Which of 8 sheets that contain platinum has an ionisation energy of 6.905 eV, within 0.040 eV? To find out, I calculated the ionisation energy of the candidates one at a time with PBE+D3(BJ) in GPAW 26.7.0. The table below lists the mean nearest-neighbour distance of each candidate, as known from earlier calculations.

| candidate | form | mean nearest-neighbour distance (Å) |
|---|---|---|
| PtSeS | 3 layers | 2.4493 |
| PtS2 | parallel, S over a deeper S | 2.3915 |
| HfPtS4 | single layer | 2.4468 |
| PtO2 | parallel, O over a deeper O | 2.0422 |
| PtSn2Se4S2 | single layer | 2.5423 |
| Pt3Se4S2 | single layer | 2.4560 |
| PtSnS4 | 4 layers | 2.4300 |
| Pt2Se3S | single layer | 2.4595 |

Among sheets that contain platinum, a larger mean nearest-neighbour distance has mostly gone together with a lower ionisation energy in earlier results, and this guided the search.

I began with Pt3Se4S2, whose ionisation energy came out as 5.810 eV.

The result being too low, the next candidate was PtO2, which has a smaller mean nearest-neighbour distance (2.0422 Å). It gave 6.923 eV.

This is the crystal sought. The search took two runs in total.